Among 15 crystals that contain rubidium, one with a volume per atom of 26.9 Å³ is sought. The tolerance is 1.0 Å³. Candidates are calculated one after the other with PBE+D3(BJ) in CP2K 2026.2. For all candidates, the mean atomic mass is known in advance. The values follow.

| candidate | mean atomic mass (u) |
|---|---|
| Rb4PF (P-6m2) | 65.3 |
| Rb3KCl2F2 (Pm) | 50.5 |
| Cs5RbI6 (P-3m1) | 126.0 |
| RbH (rock salt) | 43.2 |
| Rb4PBr (P-6m2) | 75.5 |
| Rb3Na2Br5 (I4/mmm) | 70.2 |
| RbPb2I5 (I4/mcm) | 141.8 |
| RbCl (CsCl type) | 60.5 |
| Rb2Se (antifluorite) | 83.3 |
| RbGeIBr2 (P4/mmm) | 89.0 |
| RbPbIBr2 (P4/mmm) | 115.9 |
| Rb2GeF6 (Fm-3m) | 39.7 |
| CsRbI2 (P4/mmm) | 118.0 |
| RbLuSe2 (R-3m) | 104.6 |
| RbBiO2 (R-3m) | 81.6 |

Earlier results for crystals that contain rubidium show a trend. Those with a higher mean atomic mass mostly have a larger volume per atom. This guides the choice. The rule applies only to crystals that contain rubidium. First candidate: RbPbIBr2. The calculation gives 43.9 Å³. Too high. The next pick is Rb4PF, whose mean atomic mass is lower, at 65.3 u. The result is 32.7 Å³. The result is above the target. So a crystal with a lower mean atomic mass comes next: Rb3KCl2F2, at 50.5 u. It yields 31.0 Å³. That is too high. The next candidate has a lower mean atomic mass. It is Rb2GeF6, with a mean atomic mass of 39.7 u. It gives 18.0 Å³. Drawn straight through the last two results, the line meets the target near 47.1 u in mean atomic mass. RbH comes nearest of the rest, at 43.2 u. The value is 26.3 Å³. This is the crystal sought. The search is complete.